To find the biaxial strain in the (001) plane at which RhSi (P2_1/c) has a volume per atom of 13.37 Å³ (within 0.01 Å³), calculations were run with PBE using VASP 6.6.1. The settings covered by the runs are -2.25, -1.5, -0.75 and 0 %. No other settings can be checked with this data.

A first run is made at 0 %. It gives 13.44 Å³. We know that stretching a crystal usually gives it more volume. With the value so far too high, the next run is placed at -1.5 %. It gives 13.31 Å³. A linear estimate from the last two runs gives about -0.81 %. The next run is therefore at -0.75 %, the nearest available setting, and the result is 13.37 Å³. That lies close enough to the target of 13.37 Å³, so no further runs are needed.

The runs described above are summarised in the table below, in the order in which they were performed.

```
strain (%)	volume per atom (Å³)
0	13.44
-1.5	13.31
-0.75	13.37
```